**Setting the lattice parameter c of CuPdSi4 (R-3m) by variation of share of Si replaced by Ge**

This entry records a search for the share of Si replaced by Ge at which CuPdSi4 (R-3m) has a lattice parameter c of 20.09 Å, to within 0.06 Å. All runs use PET-OMat-S in UPET. It should be recorded that runs were possible at 0, 25, 50, 75 and 100 % and at no other settings.

Starting at 25 %, the calculation yielded 19.18 Å. As the value is too low and the direction is not yet known, a second point was calculated at 75 %. The result was 19.75 Å. The change was in the right direction but insufficient, so the setting was moved further, to 100 %. It gave 20.07 Å. The target is thus met within the tolerance, and the search concludes.

The runs described above are listed below in the order in which they were carried out.

```
share replaced (%)  c (Å)
25                  19.18
75                  19.75
100                 20.07
```